### Which of the crystals of space group Cm that contain sulfur has the wanted minimum direct gap?

Here the question was which of 9 crystals of space group Cm that contain sulfur reaches a minimum direct gap of 1.91 eV, to within 0.05 eV. The candidates were done one after another with HSE06@PBE in GPAW 26.7.0. The crystal structures themselves had been relaxed beforehand with a different method, PBE+D3(BJ). The table below gives the mean atomic mass of each candidate, which was known in advance.

```
candidate   mean atomic mass (u)
In6TeSe2S3                    89
ZrHfSeS3                      74
As2Se2S                       68
Ga6TeSe2S3                    67
ZnSnS2                        62
Al6TeSe2S3                    45
In4Te2SeS                    103
BeSnS2                        48
InBi2SbS6                     85
```

A helpful pattern from earlier work on crystals of space group Cm that contain sulfur is that those with a higher mean atomic mass mostly have a smaller minimum direct gap. We can use that to decide which candidate to try. For the first run I took ZrHfSeS3, and the result is 1.49 eV. Too low, so the next choice is a crystal whose mean atomic mass is lower. That is ZnSnS2, at 62 u, and it comes out at 2.08 eV. A linear estimate from the last two runs gives a mean atomic mass of roughly 65 u. The nearest crystal still available is Ga6TeSe2S3 (67 u), with a result of 1.68 eV. So the search ends here with no hit. It is worth seeing how that conclusion is reached. The results and the guiding rule together say the wanted crystal should have a mean atomic mass between 62 u and 67 u, and when I checked the candidates we had not run yet, none of them fell between those values. The closest result was ZnSnS2's, at 2.08 eV.